Out of 11 crystals that contain tantalum, the search looks for one with a maximum zone-centre phonon frequency without LO shift of 555.74 cm⁻¹ ± 30.00 cm⁻¹. Each candidate is calculated in turn with LDA in Quantum ESPRESSO.

For reference, the mean nearest-neighbour distances of the candidates, taken from earlier calculations, are as follows.

| candidate | structure | mean nearest-neighbour distance (Å) |
|---|---|---|
| TiTaCN | P4/mmm | 2.1486 |
| TaN | rock salt | 2.1683 |
| CsTaO3 | cubic perovskite | 2.1993 |
| TaC | rock salt | 2.2069 |
| TaO | Pm-3m | 2.0816 |
| Ta2O5 | Cmmm | 1.9241 |
| TaAlRu2 | Heusler | 2.6336 |
| TaRh | P4/mmm | 2.7516 |
| BaNaZrTaO6 | F-43m | 2.1538 |
| TaAl | P4/mmm | 2.7771 |
| TaPt | P4/mmm | 2.7694 |

Earlier results for crystals that contain tantalum show that those with a larger mean nearest-neighbour distance mostly have a lower maximum zone-centre phonon frequency without LO shift. This guides the choice of the next candidate. TaN is taken first. Its maximum zone-centre phonon frequency without LO shift comes out as 429.77 cm⁻¹. This result is too low. A crystal with a smaller mean nearest-neighbour distance is therefore next. This is TaO, with a mean nearest-neighbour distance of 2.0816 Å. It gives 549.03 cm⁻¹. The search therefore ends with this crystal, having required two runs in total.